We look for the pressure that brings the band gap of CsGaO2 (Fd-3m) to 3.612 eV, within 0.060 eV, calculating each setting with PBEsol in CP2K. The settings available for the runs are 0, 5, 10 and 15 GPa, and no others.

We start at 0 GPa and get 2.755 eV.

The value from the first run, made at the extreme setting, is too low. With only one direction left, we take 5 GPa next. The result is 3.225 eV.

The linear estimate from the last two runs puts the target near 9.1 GPa. We run at 10 GPa, the closest setting available, and get 3.616 eV.

That result is close enough to the target of 3.612 eV, and we stop after three runs.